Among 10 films that contain cadmium, one with a work function of 3.076 eV is sought, within 0.080 eV. The work function comes from PBEsol runs in Quantum ESPRESSO, one candidate after the other.

From earlier calculations, the mean nearest-neighbour distance is known for every candidate:

```json
[
  {"candidate": "Cd2Au3(001)", "crystal structure": "C2/m", "film": "14.2 Å", "mean nearest-neighbour distance (Å)": 2.80},
  {"candidate": "Li2CdAg4Pb(110)", "crystal structure": "–", "film": "9 Å, Pb at the surface", "mean nearest-neighbour distance (Å)": 2.76},
  {"candidate": "CdSnS2(110)", "crystal structure": "P4/mmm", "film": "11.1 Å", "mean nearest-neighbour distance (Å)": 2.65},
  {"candidate": "ScCd(110)", "crystal structure": "CsCl type", "film": "12.3 Å", "mean nearest-neighbour distance (Å)": 3.00},
  {"candidate": "La2CdHg(110)", "crystal structure": "–", "film": "11 Å, Hg at the surface", "mean nearest-neighbour distance (Å)": 3.25},
  {"candidate": "Cd3Pd(111)", "crystal structure": "Cu3Au type", "film": "9.6 Å", "mean nearest-neighbour distance (Å)": 2.83},
  {"candidate": "Li3Cd(110)", "crystal structure": "Fm-3m", "film": "4.7 Å", "mean nearest-neighbour distance (Å)": 2.85},
  {"candidate": "Cd2SeS(11-20)", "crystal structure": "R-3m", "film": "5.9 Å", "mean nearest-neighbour distance (Å)": 2.69},
  {"candidate": "CdCuSe2(11-20)", "crystal structure": "R3m", "film": "6.0 Å", "mean nearest-neighbour distance (Å)": 2.39},
  {"candidate": "CdAg3(100)", "crystal structure": "Pnnm", "film": "7.5 Å", "mean nearest-neighbour distance (Å)": 2.85}
]
```

Earlier results for films that contain cadmium suggest that a larger mean nearest-neighbour distance usually comes with a smaller work function. The search uses this.

First: Cd3Pd(111). Result: 4.502 eV.

That is too high, so the next candidate has a larger mean nearest-neighbour distance: La2CdHg(110), at 3.25 Å. It gives 3.004 eV.

The result lies within the tolerance, so this is the crystal being sought.